The target is a minimum direct gap of 1.280 eV, within 0.030 eV. There are 10 crystals of three elements to choose from. Each is calculated in turn with r2SCAN in VASP. The structures used here were relaxed with PBE+D3(BJ) before these calculations were made. For each candidate, the known mean atomic mass is shown in the table.

| candidate | structure | mean atomic mass (u) |
|---|---|---|
| AlBiO3 | R3m | 56.79 |
| Ga3AlN4 | Pmm2 | 36.52 |
| AgSbO2 | P4mm | 65.41 |
| GaIn3Te4 | P3m1 | 115.57 |
| WMoO4 | P-6m2 | 57.30 |
| SnSeS | P2_1/m | 76.58 |
| SbSeS | C2/m | 77.60 |
| WTeSe | R3m | 130.14 |
| Mo4Se7S | P3m1 | 80.72 |
| ZrHf2Se6 | P-3m1 | 102.45 |

Among crystals of three elements, a higher mean atomic mass mostly goes with a smaller minimum direct gap. This follows from earlier results and guides the search.

First, SbSeS is calculated. The result is 1.131 eV.

Too low. A crystal with a lower mean atomic mass is next. SnSeS has 76.58 u and gives 1.177 eV.

The result is below the target. The next choice is AgSbO2, with a lower mean atomic mass of 65.41 u. It gives 1.292 eV.

This crystal meets the target. The search took three runs.